Which of the crystals that contain titanium reaches the wanted maximum atomic spin moment

This section follows a search through 13 crystals that contain titanium for a maximum atomic spin moment of 1.185 μB, with a tolerance of 0.070 μB, where each candidate was calculated in turn with PBEsol in the unnamed code. Earlier calculations give the density of states near the Fermi level of every candidate, and these values are collected in the following table.

```
candidate          DOS within 0.2 eV of the Fermi level (states/eV per atom)
Ti4NiRu5 (P4/mmm)                                                        0.8
TiAl3O6 (R3)                                                             0.5
La2TiMnO6 (Fm-3m)                                                        0.3
TiSi2 (fluorite)                                                         1.1
TiNiCuW (F-43m)                                                          1.3
TiCrO3 (R3c)                                                             0.5
TiAu (CsCl type)                                                         1.4
ZrTiCoSi2 (I-4m2)                                                        1.0
CaTiAsBr (Pmm2)                                                          0.9
TiZnAu6 (P4/mmm)                                                         0.9
TiCo2Cu (P3m1)                                                           0.9
CaTiAsI (Pmm2)                                                           0.5
Ti4Al3Ru (Im-3m)                                                         1.2
```

Among crystals that contain titanium, a higher density of states near the Fermi level has mostly gone along with a smaller maximum atomic spin moment in earlier results, which served as a guide in this search. The search begins with TiNiCuW, which gives a maximum atomic spin moment of 0.194 μB. Being too low, the result leads to Ti4NiRu5, a candidate with a lower density of states near the Fermi level of 0.8 states/eV per atom. Its calculation gives 0.602 μB. To raise the value, the search moves to a lower density of states near the Fermi level and takes TiAl3O6 (0.5 states/eV per atom), which gives 0.664 μB. As the result falls short of the target, La2TiMnO6, with a lower density of states near the Fermi level of 0.3 states/eV per atom, is calculated next and gives 1.161 μB. This is the crystal the search was looking for, so no further candidates were examined.